Here is the search for a volume per atom of 29.86 Å³, within 0.70 Å³, among 9 crystals that contain gallium. The volume per atom was calculated for one candidate at a time, with PBEsol in GPAW.

Here are the candidates with their mean atomic mass, which we already know:

| candidate | structure | mean atomic mass (u) |
|---|---|---|
| GaTlAs2 | P4/mmm | 106.0 |
| Zr2Ga6C | Fm-3m | 68.1 |
| Al2Ga3InAs6 | P31m | 69.0 |
| GaAgTe2 | Pmn2_1 | 108.2 |
| Ga3InSb4 | Amm2 | 101.4 |
| Al4GaAs5 | I-4 | 55.2 |
| GaCuF4 | Cmmm | 34.9 |
| Rb2GaAuCl6 | Fm-3m | 65.0 |
| Ga4NiCu4Pd | P4mm | 69.8 |

Earlier results for crystals that contain gallium show that those with a higher mean atomic mass mostly have a larger volume per atom, and I used that to guide the choice.

The first candidate was Zr2Ga6C, with a volume per atom of 16.15 Å³. Too low, so I moved to a crystal with a higher mean atomic mass, namely GaTlAs2 (106.0 u), which gave 21.99 Å³. Since the result is below the target, I picked GaAgTe2, whose mean atomic mass is higher, at 108.2 u. It came out at 30.06 Å³. This crystal fits the target, so no further candidates needed checking.